Which of 12 crystals of three elements has a maximum zone-centre phonon frequency without LO shift of 752.55 cm⁻¹, within 30.00 cm⁻¹? We calculate maximum zone-centre phonon frequency without LO shift for one candidate at a time, at the LDA level with Quantum ESPRESSO 7.5. The table below lists the known mean atomic mass of every candidate.

| candidate | mean atomic mass (u) |
|---|---|
| MgHgSe2 (R3m) | 95.7 |
| B2PN (R3m) | 16.7 |
| Na3ClO (Pm-3m) | 24.1 |
| Li2AgPd (Heusler) | 57.0 |
| HfInPd2 (Heusler) | 126.5 |
| K3NaS2 (Fd-3m) | 34.1 |
| NbCoSi (half-Heusler) | 60.0 |
| CuScO2 (P6_3/mmc) | 35.1 |
| Al2CuRh (Heusler) | 55.1 |
| MgCN2 (R-3m) | 16.1 |
| Ti2VC3 (I4/mmm) | 30.5 |
| TaNbN2 (P-6m2) | 75.5 |

Earlier results for crystals of three elements indicate that those with a higher mean atomic mass mostly have a lower maximum zone-centre phonon frequency without LO shift, which is used to guide the search. For TaNbN2, the first candidate, the calculated maximum zone-centre phonon frequency without LO shift is 631.84 cm⁻¹. Next is Li2AgPd, whose mean atomic mass of 57.0 u is lower. Its result is 439.79 cm⁻¹. For Li2AgPd, the value departs from the target despite the guidance from mean atomic mass. Other factors evidently matter, and the search goes on. A lower mean atomic mass is needed, and CuScO2 (35.1 u) is calculated next, returning 772.09 cm⁻¹. The result matches the target of 752.55 cm⁻¹, so this crystal is the one sought.